**Searching among crystals of space group Cm for a target effective hole mass**

Among 10 crystals of space group Cm, we look for an effective hole mass of 0.7 mₑ, within 0.1 mₑ, by computing one candidate at a time with SCAN in VASP. Before computing these values, we optimize the structures with r2SCAN.

Earlier calculations provide the band gap of each candidate, listed in the following table.

```
candidate	band gap (eV)
Cd5HgTe6	0.56
Cd2SeS	1.18
Si2Ge3SnC6	1.43
Sc3Al2InN6	1.63
Zn2Cd3HgS6	1.26
AlInB2N4	1.29
Sc3Al3In2N8	2.27
AlGa5In2As8	0.30
AlGa2InO6	2.59
Al2In4SbAs5	0.40
```

In earlier results for crystals of space group Cm, crystals with a larger band gap mostly show a larger effective hole mass. The search relies on this trend. Our first calculation, for Cd5HgTe6, gives 0.1 mₑ. A larger band gap should raise the result, so we calculate Sc3Al3In2N8, with 2.27 eV, and find 0.5 mₑ. To bring the value up, we move to AlGa2InO6, which has a larger band gap (2.59 eV). Its result is 1.5 mₑ. The search ends here without a match. Taken together with the rule that guides the search, the results so far place the wanted crystal at a band gap between 2.27 eV and 2.59 eV, yet none of the untried candidates lies in that range. The closest result is that of Sc3Al3In2N8, with 0.5 mₑ.